Goal of this workflow: a uniaxial stress of -6.30 GPa (within 0.60 GPa) for SiC (R3m), reached by adjusting the strain along [1-100] under uniaxial stress. Each run is a MACE-MPA-0 calculation in MACE 0.3.16. The settings available for a run are -1.5, -0.75, +0.75 and +1.5 %, and nothing in between.

We start at +0.75 % and get 3.05 GPa. Running -1.5 % next gives -6.07 GPa. This setting was chosen because the value was too high and more stretching needs more tensile stress. This is within the tolerance of the target, so the search stops here.